The question is this. At what pressure does the maximum zone-centre phonon frequency without LO shift of MoB2 (P6/mmm) reach 911 cm⁻¹, within 4 cm⁻¹? We answer it with PET-OMAD-S calculations in UPET. Calculations can be run at 0, 5, 10, 15 and 20 GPa, and at no other setting.

A first calculation at 0 GPa gives 849 cm⁻¹. The first setting was the outermost one available. Its value was too low. So the remaining choices all lie on one side. We try 5 GPa next and obtain 870 cm⁻¹. On a straight line through the last two results, the target lies at about 14.8 GPa. At 15 GPa, the nearest available setting, we get 914 cm⁻¹. The result falls within the tolerance. No further runs are needed.